Using PET-MAD-S 1.6 in UPET, we vary the strain along [001] under uniaxial stress for TiSi (Cmmm) until its maximum zone-centre phonon frequency without LO shift comes to 351 cm⁻¹, within 1 cm⁻¹. We can run the calculations at -0.8, 0, +0.8 and +1.6 %, and at no other settings.

The search begins with a run at 0 %, which gives 364 cm⁻¹.
This is too high, and one run does not tell us which way to go. A second run at +1.6 % gives 351 cm⁻¹.
This meets the target of 351 cm⁻¹ within the tolerance, so no further runs are needed. In total the search took two runs.